Our aim is a crystal with a mean nearest-neighbour distance of 2.554 Å, within 0.020 Å, among 10 crystals that contain selenium. We calculate candidates one after the other with WC in SIESTA 5.4.2.

For every candidate, the mean atomic mass is known in advance. The table lists it.

```
candidate           mean atomic mass (u)
Pb3SeS2 (P-3m1)                      127
MgZn5Te3Se3 (P3m1)                    81
Al3GaSe6 (R3)                         62
InSe (Pnnm)                           97
Sc2GeTe2Se2 (Imm2)                    82
Mg3ZnSeS3 (Pmm2)                      39
Cu2SeS (P3m1)                         60
PbSe (rock salt)                     143
MgHg2Se2S (P3m1)                     103
Pb4TeSe2S (Pmm2)                     143
```

The choice follows a trend from earlier results for crystals that contain selenium: where the mean atomic mass is higher, the mean nearest-neighbour distance is mostly larger.

1. First we calculate MgHg2Se2S and obtain 2.735 Å.
2. The result is too high, so we move to a crystal with a lower mean atomic mass: MgZn5Te3Se3, with 81 u. It gives 2.542 Å.

With this result the crystal matches 2.554 Å, and the search stops after two runs.